The task is to find the biaxial strain in the (10-10) plane at which MgZnSeS (R3m) has a density of 3.645 g/cm³. A result within 0.004 g/cm³ counts. We use CHGNet 0.3.0+D3(BJ) in the chgnet package. Runs are possible at -2, -1, 0, +1 and +2 %, and at no other setting.

The first run is at 0 %. It gives 3.688 g/cm³. Physics tells us that stretching a crystal usually lowers its density. The value is too high, so we step to +1 %. The result is 3.668 g/cm³. Draw a straight line through the last two runs. It reaches the target at about +2.2 %. The nearest available setting is +2 %. It gives 3.646 g/cm³. This is close enough. At +2 % we get 3.646 g/cm³, which meets the target. We needed three runs.

Here is the full list of runs. The order is the order of calculation.

```
strain (%)  density (g/cm³)
0                     3.688
1                     3.668
2                     3.646
```